Tuning the volume per atom of CsCdF3 (cubic perovskite) by biaxial strain in the (001) plane

This study addressed the biaxial strain in the (001) plane required for a volume per atom of 17.55 Å³ in CsCdF3 (cubic perovskite), within 0.03 Å³. The volume per atom was calculated with PBEsol using GPAW 26.7.0. Only the settings -2.4, -1.6, -0.8 and 0 % were available for the calculations.

At 0 %, the initial run resulted in 17.72 Å³. The next step followed from the fact that stretching a crystal usually gives it more volume. Given that the value so far was too high, -1.6 % was evaluated and produced 17.36 Å³. A straight line through the last two runs reached the target at about -0.76 %. The nearest available setting, -0.8 %, gave 17.54 Å³. The target of 17.55 Å³ was thus met within the tolerance, and no further runs were made.